### Finding the pressure that gives InAgPBr (P2/m) a chosen lattice parameter c

We searched for the pressure that gave InAgPBr (P2/m) a lattice parameter c of 9.781 Å, within 0.020 Å. The calculations used r2SCAN in the unnamed code. The available settings were 0, 1.5, 3 and 6 GPa. No others could be used.

We started at 0 GPa. The result was 10.001 Å.

The current value was too high. The next step followed from the fact that pressure usually shortens the lattice parameters. We chose 3 GPa. It gave 9.773 Å.

That fell within the tolerance. No further run was needed.

Interpolating between the runs, exactly 9.781 Å would have been reached at about 2.89 GPa.